## Tuning the band gap of KNaFeF4 (I4mm) by pressure

For KNaFeF4 (I4mm) I look for the pressure that brings the band gap to 4.34 eV within 0.02 eV. The runs are PBE0 calculations done in the unnamed plane-wave code. The structures used here had been relaxed beforehand with PBEsol, not with the method of the calculations themselves. I can only run calculations at the following settings: 0, 3, 6, 9 and 12 GPa.

At 0 GPa the result is 3.96 eV. I began at an extreme setting, and the value came out too low. That leaves the settings on a single side, and of these I take 6 GPa next. The result is 4.22 eV. On a straight line through the last two runs the target lies at about 8.8 GPa, so I go to 9 GPa, the nearest setting on offer. It gives 4.34 eV. That meets the target: at 9 GPa the value is 4.34 eV, after three runs in all.